**Search among crystals of two elements for a given maximum zone-centre phonon frequency without LO shift**

Using PBE in CP2K, the maximum zone-centre phonon frequency without LO shift is calculated for candidates from 14 crystals of two elements in turn until one lies within 20.00 cm⁻¹ of 152.04 cm⁻¹. For each candidate, the mean atomic mass is available in advance:

| candidate | mean atomic mass (u) |
|---|---|
| ZrRu (CsCl type) | 96.15 |
| CaPd2 (cubic Laves) | 84.31 |
| FeS2 (Pnnm) | 39.99 |
| Li2Ag (P6/mmm) | 40.58 |
| SiGe (wurtzite) | 50.36 |
| AlIn (WC type) | 70.90 |
| HfO2 (rutile) | 70.16 |
| VC (rock salt) | 31.48 |
| TaC (WC type) | 96.48 |
| HfOs (CsCl type) | 184.36 |
| TiW (Cmmm) | 115.85 |
| SnO2 (P4_2/mnm) | 50.24 |
| ZnAu3 (Cu3Au type) | 164.07 |
| Sn3C5 (P-43m) | 52.02 |

The candidates are crystals of two elements. For such crystals of two elements, earlier results link a higher mean atomic mass with a lower maximum zone-centre phonon frequency without LO shift in most cases. The choice relies on this link.

The first candidate is ZrRu, with a maximum zone-centre phonon frequency without LO shift of 180.67 cm⁻¹. Above target. Next is TaC, chosen for its higher mean atomic mass (96.48 u), with the result 496.39 cm⁻¹. Against the trend, TaC moves the result away from the target. The search continues, with mean atomic mass treated as a guide rather than a rule. To bring the value down, HfOs is calculated next, with a higher mean atomic mass of 184.36 u. It yields 150.08 cm⁻¹. This crystal is the one that was looked for, and the search ends here.